Adjustment of biaxial strain in the (001) plane to reach a prescribed minimum direct gap for Mg5ZnO6 (C2/m)

The biaxial strain in the (001) plane at which the minimum direct gap of Mg5ZnO6 (C2/m) reaches 3.846 eV within 0.010 eV is sought. It is determined by PBE calculations with VASP. Results can be obtained at -3, -2, -1 and 0 % and at no intermediate or additional settings.

At 0 %, a value of 3.652 eV is obtained. With the end of the range already tried and found too low, the remaining settings all lay on one side. Of these, −1 % was chosen next. It gave 3.753 eV. From a straight line through the last two results, the target is expected at about −1.9 %. The run at −2 %, the nearest possible, gives 3.849 eV. This result lies within the tolerance of the target value, so no further runs were made.

A complete list of the runs, in chronological order, is given below.

```
strain (%)  minimum direct gap (eV)
0                             3.652
−1                            3.753
−2                            3.849
```